One candidate at a time, PET-MAD-S 1.6 calculations in UPET 0.3.1 are used to find which of 9 films with (11-20) faces reaches a surface energy of 1.20 J/m², to within 0.08 J/m².

Earlier calculations give the mean nearest-neighbour distance of all candidates. They are collected in the following table.

```
candidate        crystal structure   film  mean nearest-neighbour distance (Å)
VWN2(11-20)                  P-6m2  5.7 Å                                2.010
Al5Sb2P3(11-20)                R3m  8.2 Å                                2.404
AgAu2(11-20)                 P-3m1  5.8 Å                                2.758
InAlSb2(11-20)                 R3m  4.5 Å                                2.666
HfMoN2(11-20)                P-6m2  7.2 Å                                2.079
ZnHgTeSe(11-20)                R3m  6.5 Å                                2.513
ZnS(11-20)                wurtzite  5.8 Å                                2.269
AlAgTe2(11-20)                P3m1  8.8 Å                                2.619
YScAlN3(11-20)                P3m1  8.0 Å                                2.067
```

Earlier results for films with (11-20) faces show that those with a larger mean nearest-neighbour distance mostly have a lower surface energy. This trend, which holds for films with (11-20) faces, was used to guide the choice. The first candidate is YScAlN3(11-20). Its surface energy comes out as 2.30 J/m². Since the result is too high, Al5Sb2P3(11-20) follows, its mean nearest-neighbour distance being larger at 2.404 Å. It gives 0.68 J/m². The target corresponds, by a straight line through the two latest results, to a mean nearest-neighbour distance of about 2.296 Å. ZnS(11-20) is closest at 2.269 Å. It gives 0.54 J/m². Contrary to expectation, ZnS(11-20) lies further from the target. So the mean nearest-neighbour distance alone does not decide the outcome, and the search goes on. To raise the value, HfMoN2(11-20) is calculated (mean nearest-neighbour distance 2.079 Å, smaller): 1.23 J/m². The crystal sought is therefore this one. No further candidates were examined.